Screening crystals of space group R3m that contain germanium for a given minimum direct gap

A minimum direct gap of 2.06 eV, within 0.06 eV, is sought among 12 crystals of space group R3m that contain germanium. Candidates are calculated one after another with LAK in VASP. The calculations used structures relaxed beforehand with PBEsol. The table lists the candidates with their known mean atomic mass.

| candidate | mean atomic mass (u) |
|---|---|
| Ge5Te2Se2S | 80.8 |
| VInGeC | 62.6 |
| GeSnCO | 54.8 |
| GeS | 52.3 |
| Ti5Pt5Si2Ge3 | 99.3 |
| Si5Ge3 | 44.8 |
| HfSiGe2 | 88.0 |
| Si3Ge | 39.2 |
| Si3Ge5 | 55.9 |
| Si7Ge | 33.7 |
| VTlGeC | 85.0 |
| Si7Ge2Sn | 46.1 |

The search was guided by earlier results for crystals of space group R3m that contain germanium. In these, the minimum direct gap is mostly smaller where the mean atomic mass is higher.

1. The first candidate is Si7Ge2Sn. Its minimum direct gap is 1.00 eV.
2. This falls short of the target. Si7Ge is chosen next, since its mean atomic mass of 33.7 u is lower. The result is 2.03 eV.

This crystal is therefore the one sought.